## Band gap across crystals that contain yttrium: finding a suitable candidate

This search covers 9 crystals that contain yttrium. The goal is a band gap of 2.6 eV within 0.1 eV, and candidates are calculated one after another using PBEsol in GPAW 26.7.0.

The mean atomic mass is already known for every candidate and is listed below.

| candidate | mean atomic mass (u) |
|---|---|
| Na3YCl6 (R-3) | 37.06 |
| YTaO4 (P2_1) | 55.64 |
| Y4AsPSe3 (P-6m2) | 77.60 |
| KY2CuS4 (Cmcm) | 51.09 |
| YAlSe3 (R32) | 70.56 |
| Y2Cu3BiO6 (C2/m) | 56.12 |
| LuY2ScO6 (P-6m2) | 49.37 |
| YRu3Si2 (P6/mmm) | 74.71 |
| Y3TaO7 (Cmcm) | 50.88 |

In earlier results for crystals that contain yttrium, candidates with a higher mean atomic mass mostly showed a smaller band gap. That trend guides the selection here.

1. The calculation for Y3TaO7, our first candidate, returns 3.5 eV.
2. To bring the value down toward the target, we try a higher mean atomic mass. Y2Cu3BiO6, at 56.12 u, gives 2.3 eV.
3. According to a straight line through the two most recent results, the target corresponds to a mean atomic mass of about 54.81 u. The candidate closest to this value is YTaO4, with 55.64 u, and it produces 3.1 eV.

Based on the results so far and the rule used to guide the search, the crystal we want should have a mean atomic mass between 55.64 u and 56.12 u. None of the remaining untried candidates falls in that range. The closest result was that of Y2Cu3BiO6, at 2.3 eV.